Runs with SevenNet-0+D3(BJ) in SevenNet search for the biaxial strain in the (100) plane that brings the volume per atom of W4Te3Se5 (Cm) to 22.101 Å³, within 0.030 Å³. Runs are possible only at 0, +0.8, +1.6 and +2.4 %.

At +1.6 %, the first result is 22.486 Å³. Because stretching a crystal usually gives it more volume, a value that is too high calls for a move toward 0 %. There the result is 22.096 Å³. This lies within the tolerance. Done in two runs.